The question here is at which biaxial strain in the (111) plane the volume per atom of InSb (zinc blende) reaches 34.111 Å³, within 0.090 Å³. Calculations with PBEsol in Quantum ESPRESSO are used to answer it. Only the settings -2, -1, 0, +1 and +2 % can be used for the calculations.

At 0 %, the first calculation gives 34.530 Å³. The value so far is too high. Since stretching a crystal usually gives it more volume, the next run moves to −1 %, which gives 34.062 Å³. This meets the target: at −1 %, the value is 34.062 Å³. In total, two runs were needed.